# Finding a target minimum direct gap among crystals with the zinc-blende structure

To find, among 12 crystals with the zinc-blende structure, the one with a minimum direct gap of 0.927 eV, within 0.200 eV, I calculated the candidates one by one using r2SCAN+D3(BJ) in VASP 6.6.1.

The mean atomic mass was known beforehand for all candidates, and I have listed it in the table below.

| candidate | mean atomic mass (u) |
|---|---|
| CsBr | 106 |
| GaSb | 96 |
| BeSe | 44 |
| GaP | 50 |
| GaN | 42 |
| BeS | 21 |
| BP | 21 |
| CuI | 95 |
| GaAs | 72 |
| ZnSe | 72 |
| AlP | 29 |
| CdTe | 120 |

In earlier results for crystals with the zinc-blende structure, the ones with a higher mean atomic mass mostly have a smaller minimum direct gap, so I picked candidates with that in mind.

The first candidate was GaN, with a minimum direct gap of 2.179 eV. Being too high, the result pointed to a crystal with a higher mean atomic mass. That was GaAs, at 72 u, with a result of 1.052 eV. That matches 0.927 eV, so this crystal is the one the search was after.